**Dependence of the lattice parameter a of Ti (P6/mmm) on pressure**

The task is to locate the pressure for which the lattice parameter a of Ti (P6/mmm) equals 4.48 Å, with a tolerance of 0.01 Å. All runs use vdW-DF in SIESTA 5.4.2. Because the runs were restricted to 0, 3, 6 and 12 GPa, intermediate settings are not considered here.

The search begins at 0 GPa, where the result is 4.62 Å.

Given that pressure usually shortens the lattice parameters, and that the present value is too high, the setting 6 GPa follows. Its result is 4.55 Å.

According to a linear estimate from the last two runs, the target lies at about 12.0 GPa. A run at the nearest available setting, 12 GPa, gives 4.48 Å.

With 4.48 Å at 12 GPa, the target of 4.48 Å is met, and three runs were needed.